Goal: a Debye temperature of 470.87 K, within 10.00 K, among 12 crystals of space group P4/nmm. Method MACE-MPA-0, program MACE, one crystal per run. Candidates with their mean nearest-neighbour distance, as calculated before:

| candidate | mean nearest-neighbour distance (Å) |
|---|---|
| ZrSiS | 2.6182 |
| ZrSiO | 2.2878 |
| CoAg | 2.5766 |
| In2SeS | 2.8280 |
| ZrCoGe2 | 2.5728 |
| ZrSiSe | 2.7082 |
| ZrNiGe2 | 2.5837 |
| Zn3SiO5 | 1.8119 |
| NbWC | 2.1306 |
| NaLaSO | 2.5584 |
| NbPO5 | 1.6086 |
| FeRu | 2.5404 |

The choice of candidates relies on earlier results for crystals of space group P4/nmm, in which a larger mean nearest-neighbour distance has mostly come with a lower Debye temperature.

Run 1, In2SeS: Debye temperature 189.06 K. Below target, so smaller mean nearest-neighbour distance next: NbWC, mean nearest-neighbour distance 2.1306 Å, gives 464.87 K. That meets the target of 470.87 K, so this crystal is the one looked for. Stopped after two runs.